We want the pressure that brings the band gap of NaN3 (R-3m) to 3.99 eV. A deviation of up to 0.03 eV is accepted. The runs use PBEsol, in VASP. The available settings are 0, 2.5, 5, 7.5 and 10 GPa. No others can be run.

At 7.5 GPa, the starting point, the value is 3.59 eV. The result lies below the target, and one run gives no direction. So we also run at 10 GPa, which gives 3.45 eV.

A linear estimate from the last two points puts the target near 0.4 GPa. We run at 0 GPa, the closest setting on offer, and get 4.00 eV. The result of 4.00 eV at 0 GPa is within tolerance. That took three runs in all.